Target: an elastic constant C33 of 524.55 GPa, within 20.00 GPa. Candidates: 14 crystals of space group I4mm. Each is calculated in turn with PET-OMAD-S in UPET. Below is the formation energy for each candidate, as found in earlier calculations.

| candidate | formation energy (eV/atom) |
|---|---|
| CuAgRu | 0.382 |
| SrAgGe3 | −0.345 |
| ZrTi3Ge2 | −0.728 |
| SrMg2ZnIn | −0.232 |
| SrAuGe3 | −0.469 |
| PtMoSi | −0.299 |
| Ti2VCN2 | −1.403 |
| CuAgAu | −0.005 |
| Ti2NbCN2 | −1.433 |
| YZnAu | −0.562 |
| GaCuRu | −0.027 |
| SrCuGe3 | −0.387 |
| ZrTiMoN3 | −1.374 |
| SrMg2AlIn | −0.219 |

Among crystals of space group I4mm, a higher formation energy has mostly gone with a lower elastic constant C33 in earlier results. The choice follows this trend.

1. The first candidate is SrMg2ZnIn, with an elastic constant C33 of 57.31 GPa.
2. Below the target. Ti2NbCN2 has a lower formation energy, −1.433 eV/atom, and gives 516.65 GPa.

After two runs, Ti2NbCN2 reaches the target with 516.65 GPa.